The volume per atom of Ta5NbN6 (Imm2) is to be brought to 11.81 Å³, within 0.02 Å³, by choosing the biaxial strain in the (001) plane. Calculations use PET-OMat-S in UPET. Only the settings -0.8, 0, +0.8 and +1.6 % are available for calculation.

Run 1 is at 0 % and gives 11.57 Å³. The last result was too low. The relevant physical fact is that stretching a crystal usually gives it more volume. Accordingly, +1.6 % was chosen next. This run gave 11.80 Å³. The deviation from 11.81 Å³ is within the tolerance. In total, the search took two runs.